What we set out to find was the pressure that brought the mean nearest-neighbour distance of TiTaVGe3 (Imm2) to 2.5097 Å within 0.0040 Å, using r2SCAN calculations in VASP. Only the settings 0, 5, 10 and 15 GPa are admissible for the calculations.

The first run, at 0 GPa, gave 2.5389 Å. Since pressure usually brings the atoms closer together, and our value was too high, we went to 10 GPa next. It came out at 2.4827 Å.

We drew a straight line through the last two points, which hit the target near 5.2 GPa. We ran at 5 GPa, the closest setting we had, and got 2.5088 Å. This was close enough to 2.5097 Å, so no further runs were needed.